## The change in volume per atom of fluorine-doped crystals and the search for a target value

Which of 12 fluorine-doped crystals has a change in volume per atom of 3.709 %, within 0.200 %? The change in volume per atom is calculated with PBEsol in GPAW, one candidate at a time.

Each candidate's distance to the site's neighbours is known from earlier calculations and appears in the following table.

<table>
<tr><th>candidate</th><th>crystal structure</th><th>defect</th><th>mean distance to neighbours (Å)</th></tr>
<tr><td>ZrHfGe2O8</td><td>I-4</td><td>F-doped, cell of 24 atoms</td><td>2.0781</td></tr>
<tr><td>La2O3</td><td>P-3m1</td><td>F-doped, +1.5% biaxial strain in the (0001) plane, cell of 30 atoms</td><td>2.8063</td></tr>
<tr><td>TaNb5N6</td><td>Pmm2</td><td>F-doped, cell of 24 atoms</td><td>2.2878</td></tr>
<tr><td>W3MoO12</td><td>P4</td><td>F-doped, cell of 32 atoms</td><td>2.0038</td></tr>
<tr><td>C</td><td>diamond</td><td>F-doped, cell of 32 atoms</td><td>1.8643</td></tr>
<tr><td>MgZn5O6</td><td>P3m1</td><td>F-doped, cell of 36 atoms</td><td>2.1728</td></tr>
<tr><td>SiO2</td><td>P4_2/mnm</td><td>F-doped, cell of 24 atoms</td><td>1.9746</td></tr>
<tr><td>ZrO2</td><td>P4_2/nmc</td><td>F-doped, cell of 24 atoms</td><td>2.1573</td></tr>
<tr><td>GeO2</td><td>rutile</td><td>F-doped, cell of 24 atoms</td><td>2.0775</td></tr>
<tr><td>Rb4HCl3</td><td>P4/mmm</td><td>F-doped, cell of 32 atoms</td><td>3.0073</td></tr>
<tr><td>HfSnO4</td><td>Cmmm</td><td>F-doped, cell of 24 atoms</td><td>2.2532</td></tr>
<tr><td>Hf2HC</td><td>R-3m</td><td>F-doped, cell of 28 atoms</td><td>2.3514</td></tr>
</table>

Within fluorine-doped crystals, distance to the site's neighbours and change in volume per atom mostly move in opposite directions in earlier results, with a larger distance to the site's neighbours giving a smaller change in volume per atom. This guides which candidate comes next.

The first calculation, for F-doped HfSnO4, gives 2.099 %. Too low, so the search moves to a smaller distance to the site's neighbours. F-doped W3MoO12, at 2.0038 Å, gives 2.435 %. The result is too low. Next is F-doped C, whose distance to the site's neighbours is smaller at 1.8643 Å, and it gives 3.744 %. This crystal meets the target within the tolerance, which ends the search.